Goal: find the biaxial strain in the (001) plane at which the strain normal to the plane of SrTe (rock salt) equals 0.259 % to within 0.050 %. Method: MACE-MPA-0 calculations in MACE. The available settings are -1.6, -0.8, +0.8 and +1.6 %. Values between them cannot be run.

At +1.6 %, the first run gives -0.486 %. The next run uses -0.8 % and gives 0.257 %. This choice follows from two facts: the value so far is too low, and a crystal that is stretched in a plane usually gets thinner across it. This result is within the tolerance, and the search ends after two runs.